### Screening films that contain titanium for a given density of states near the Fermi level

Question: which of 9 films that contain titanium has a density of states near the Fermi level of 0.578 states/eV per atom, within 0.007 states/eV per atom? The density of states near the Fermi level is calculated with LDA in VASP, one candidate at a time.

The mean nearest-neighbour distance of each candidate is known from earlier calculations. The table lists them.

| candidate | crystal structure | film | mean nearest-neighbour distance (Å) |
|---|---|---|---|
| TiSi(100) | Pnma | 6.4 Å | 2.41 |
| TiO(010) | C2/m | 4.1 Å | 2.00 |
| MgTiB4(11-20) | P6/mmm | 6.0 Å | 1.89 |
| Ti2NbN3(001) | I4/mmm | 12.8 Å | 2.06 |
| TiS(11-20) | WC type | 6.4 Å | 2.38 |
| TiMoN2(11-20) | P-3m1 | 9.9 Å | 2.06 |
| TiN(110) | rock salt | 10.3 Å | 2.03 |
| TiTaAl4(010) | Amm2 | 5.8 Å | 2.71 |
| Ti2CN(11-20) | R-3m | 6.0 Å | 1.99 |

In earlier data on films that contain titanium, candidates whose mean nearest-neighbour distance is larger mostly also have a density of states near the Fermi level that is higher. The next pick relies on this. The search starts with TiTaAl4(010). The result is 0.616 states/eV per atom. This is too high. The next candidate is TiSi(100), whose mean nearest-neighbour distance is smaller, at 2.41 Å. It gives 0.574 states/eV per atom. This crystal meets the target. Done.